### Determination of the strain along [1-100] under uniaxial stress at which Pt2SnTe6 (P-3m1) attains a prescribed volume per atom

The question addressed here is which strain along [1-100] under uniaxial stress yields a volume per atom of 26.020 Å³ for Pt2SnTe6 (P-3m1), within 0.010 Å³. It is answered by PBE+D3(BJ)-ATM calculations in the unnamed plane-wave code. Runs can be carried out at -3, -2, -1 and 0 % and at no other settings.

Starting at -1 %, the calculation yields 26.151 Å³.

The last value was found to be too high. This points to the side of -3 %, because stretching a crystal usually gives it more volume, and a value of 26.020 Å³ was obtained with that setting. The target value, 26.020 Å³, is thus reached within the tolerance, and the search was stopped.